Which of the germanium-doped crystals that contain silicon has the wanted substitution energy

Which of 8 germanium-doped crystals that contain silicon has a substitution energy of 0.55 eV, within 0.07 eV? Candidates are calculated one by one with PBEsol in VASP 6.6.1. For each candidate, earlier calculations have already given the change in volume per atom:

```
candidate	crystal structure	defect	change in volume (%)
Ti3TaSi4	Pmmm	Ge-doped, cell of 32 atoms	0.622
HgSiN2	R3m	Ge-doped, cell of 28 atoms	1.534
HfPdSi	Pnma	Ge-doped, cell of 24 atoms	0.558
LaIrSi3	I4mm	Ge-doped, cell of 25 atoms	0.655
Si	diamond	Ge-doped, cell of 32 atoms	0.342
LaAlSi	I4_1md	Ge-doped, cell of 30 atoms	0.245
ZrTiPt2Si2	Pmn2_1	Ge-doped, cell of 24 atoms	0.653
SiN2	Pa-3	Ge-doped, cell of 24 atoms	1.996
```

Earlier results for germanium-doped crystals that contain silicon show that a larger change in volume per atom mostly goes with a higher substitution energy. This guides the choice. Ge-doped Si comes first, with a substitution energy of 0.03 eV. The last result is below the target, so the search moves to a larger change in volume per atom. Ge-doped LaIrSi3, with 0.655 %, gives 0.21 eV. To bring the value up, the next candidate has a larger change in volume per atom: Ge-doped HgSiN2 (1.534 %). It returns 1.66 eV. The search ends without a match. Judging by the results so far and the rule behind the search, the wanted crystal should have a change in volume per atom between 0.655 % and 1.534 %. None of the untried candidates falls in that range. The closest result was that of Ge-doped LaIrSi3, at 0.21 eV.